**Finding a target effective hole mass among crystals that contain antimony**

Question: which of 11 crystals that contain antimony has an effective hole mass of 0.31 mₑ, within 0.04 mₑ? Method: PBE in ABINIT 10.8.3, one candidate per run. Earlier calculations give the band gap of each candidate. They are listed below.

\begin{tabular}{lrr}
\hline
candidate & structure & band gap (eV) \\
\hline
Na2BiSbO4 & C2 & 1.19 \\
AuSbS2 & C2/c & 1.35 \\
AlBSbP & P3m1 & 0.68 \\
Cs3Sb & Fm-3m & 0.63 \\
NaLi5Sb2 & P3m1 & 0.67 \\
Al3Ga2Sb2As2P & Cm & 0.31 \\
Na3SbS4 & P-42\_1c & 1.89 \\
Na6SbPS8 & P-4 & 1.77 \\
Sr2YSbO6 & Fm-3m & 3.58 \\
GaAlSb2 & P-4m2 & 0.35 \\
Al6SbAs2P3 & P3m1 & 0.42 \\
\hline
\end{tabular}

Among crystals that contain antimony, those with a larger band gap mostly have a larger effective hole mass. The search uses this as a guide. The first candidate is Na6SbPS8. Its effective hole mass comes out at 1.22 mₑ. This is too high. A crystal with a smaller band gap is next: Al3Ga2Sb2As2P, with 0.31 eV. It gives 0.30 mₑ. This crystal is the one sought. The search ends.